# Screening films with (111) faces that contain platinum for a target work function

Which of 11 films with (111) faces that contain platinum has a work function of 5.39 eV, within 0.02 eV? We calculate the work function one candidate at a time with r2SCAN in the unnamed plane-wave code. From earlier calculations, the candidates have the following mean nearest-neighbour distances:

```json
[
  {"candidate": "Cu3Pt(111)", "crystal structure": "Cu3Au type", "film": "8.6 Å", "mean nearest-neighbour distance (Å)": 2.572},
  {"candidate": "GdScPt6(111)", "crystal structure": "–", "film": "9 Å, Sc at the surface", "mean nearest-neighbour distance (Å)": 2.813},
  {"candidate": "Zn2Co3Pt15(111)", "crystal structure": "–", "film": "11 Å, Zn at the surface", "mean nearest-neighbour distance (Å)": 2.689},
  {"candidate": "MnPt3(111)", "crystal structure": "Cu3Au type", "film": "6.8 Å", "mean nearest-neighbour distance (Å)": 2.738},
  {"candidate": "Ti2Co3Pt15(111)", "crystal structure": "–", "film": "11 Å, Ti at the surface", "mean nearest-neighbour distance (Å)": 2.684},
  {"candidate": "VPt3(111)", "crystal structure": "Cu3Au type", "film": "11.3 Å", "mean nearest-neighbour distance (Å)": 2.676},
  {"candidate": "InPt3(111)", "crystal structure": "Cu3Au type", "film": "9.2 Å", "mean nearest-neighbour distance (Å)": 2.789},
  {"candidate": "Fe2Co3Pt15(111)", "crystal structure": "–", "film": "11 Å, Fe at the surface", "mean nearest-neighbour distance (Å)": 2.686},
  {"candidate": "LaGdPt6(111)", "crystal structure": "–", "film": "9 Å, La at the surface", "mean nearest-neighbour distance (Å)": 2.845},
  {"candidate": "TiPt3(111)", "crystal structure": "Cu3Au type", "film": "13.5 Å", "mean nearest-neighbour distance (Å)": 2.659},
  {"candidate": "CoPt3(111)", "crystal structure": "Cu3Au type", "film": "4.4 Å", "mean nearest-neighbour distance (Å)": 2.641}
]
```

Earlier results show that films with (111) faces that contain platinum with a larger mean nearest-neighbour distance mostly have a smaller work function. The selection follows this trend. We start with MnPt3(111), whose work function comes out as 5.16 eV. The result falls short of the target. Next is Zn2Co3Pt15(111), with a smaller mean nearest-neighbour distance of 2.689 Å, which yields 5.19 eV. This is too low, so a crystal with a smaller mean nearest-neighbour distance follows: TiPt3(111) (2.659 Å), giving 5.28 eV. A straight line through the last two results puts the target at a mean nearest-neighbour distance of about 2.622 Å. Of the remaining candidates, CoPt3(111) (2.641 Å) comes nearest and gives 5.38 eV. This crystal meets the target of 5.39 eV, ending the search after four runs.